Volume per atom of WMo2S6 (Cm) as a function of strain along [010] under uniaxial stress

We want the strain along [010] under uniaxial stress at which WMo2S6 (Cm) has a volume per atom of 17.782 Å³, with a tolerance of 0.020 Å³. Each run is a MACE-MPA-0+D3(BJ) calculation in MACE 0.3.16. The available settings are -1.5, -0.75, 0, +0.75 and +1.5 %. Values between them cannot be run.

The first setting tried is -1.5 %, which gives 17.452 Å³.
The next run uses 0 % and gives 17.603 Å³. This choice follows from two facts: the value so far is too low, and stretching a crystal usually gives it more volume.
A linear estimate from the last two runs puts the target near +1.78 %. We use the closest available setting, +1.5 %. It gives 17.770 Å³.
This result is within the tolerance, and the search ends after three runs.